Calculations with PBE+D3(BJ) in VASP 6.6.1 are used to find, among 11 crystals of space group R-3m that contain sulfur, one whose minimum direct gap equals 1.541 eV within 0.070 eV. One candidate is calculated at a time.

Earlier calculations give the following values of volume per atom for the candidates.

```
candidate   volume per atom (Å³)
Sb2S3                      23.61
PbBi6S10                   25.52
Y2Te2S                     28.86
Bi2SO2                     19.39
NaBiS2                     23.15
As2S3                      19.80
Bi2S3                      25.47
MgAl2S4                    20.18
MgAl2Se2S2                 22.07
In2S3                      22.09
ZnGa2S4                    20.08
```

The search draws on a tendency seen in earlier results for crystals of space group R-3m that contain sulfur, where those with a larger volume per atom mostly have a smaller minimum direct gap. The first candidate is MgAl2S4, with a minimum direct gap of 2.209 eV. To bring the result down, a crystal with a larger volume per atom is chosen, namely Sb2S3 at 23.61 Å³, and it yields 0.205 eV. The straight line through the two most recent results reaches the target at a volume per atom of about 21.32 Å³. MgAl2Se2S2, whose volume per atom of 22.07 Å³ is nearest, yields 2.316 eV. On a straight line through the last two points, the target corresponds to a volume per atom of approximately 22.64 Å³. The nearest remaining crystal, NaBiS2 (23.15 Å³), gives 1.582 eV. With this result the target of 1.541 eV is met within the tolerance, and this crystal is therefore the answer.